Among 15 films that contain aluminium, a crystal with a density of states near the Fermi level of 0.52 states/eV per atom within 0.03 states/eV per atom is sought. The density of states near the Fermi level is calculated for one candidate at a time, with LDA in Quantum ESPRESSO 7.5. The mean nearest-neighbour distance of each candidate is known from earlier calculations and is listed below.

| candidate | crystal structure | film | mean nearest-neighbour distance (Å) |
|---|---|---|---|
| AlGaRu2(110) | – | 8 Å, Ga at the surface | 2.5397 |
| AlCo(110) | CsCl type | 3.9 Å | 2.4269 |
| MgAl2Ru3(110) | – | 12 Å, Mg at the surface | 2.5439 |
| Al2CoRu(100) | P2_1 | 9.3 Å | 2.3765 |
| Al2Ru(110) | antifluorite | 10.2 Å | 2.4545 |
| TiAl2(001) | I4_1/amd | 6.0 Å | 2.6924 |
| AlCo2Pb2(10-10) | P-3m1 | 10.4 Å | 2.4547 |
| VAlFeCo(110) | F-43m | 5.9 Å | 2.3541 |
| TaAl2Ni(100) | I-4m2 | 7.5 Å | 2.4853 |
| AlCoW(0001) | P3_112 | 10.7 Å | 2.4796 |
| Ti4AlSi3(001) | – | 10 Å, Al at the surface | 2.4620 |
| TiAlRu2(110) | – | 8 Å, Ti at the surface | 2.5493 |
| TiAl2Ru3(110) | – | 12 Å, Ti at the surface | 2.5283 |
| Al2Fe4Ni3(10-10) | – | 10 Å, Al at the surface | 2.3493 |
| ZrAl2Ru3(110) | – | 12 Å, Zr at the surface | 2.5503 |

A trend is known from earlier results for films that contain aluminium: a larger mean nearest-neighbour distance mostly goes with a lower density of states near the Fermi level. It is applied here to guide the choice.

A value of 0.80 states/eV per atom is calculated for the first candidate, TiAlRu2(110). A larger mean nearest-neighbour distance is sought because the last value is too high. The candidate TiAl2(001) (2.6924 Å) is taken and gives 0.42 states/eV per atom. A smaller mean nearest-neighbour distance is sought because the last value is too low. The candidate ZrAl2Ru3(110) (2.5503 Å) is taken and gives 0.77 states/eV per atom. For the target of 0.52 states/eV per atom, the mean nearest-neighbour distance of the wanted crystal is placed between 2.5503 Å and 2.6924 Å by the results so far and the search rule. No remaining candidate was found in this range. Of the three runs made, the closest result was given by TiAl2(001), at 0.42 states/eV per atom.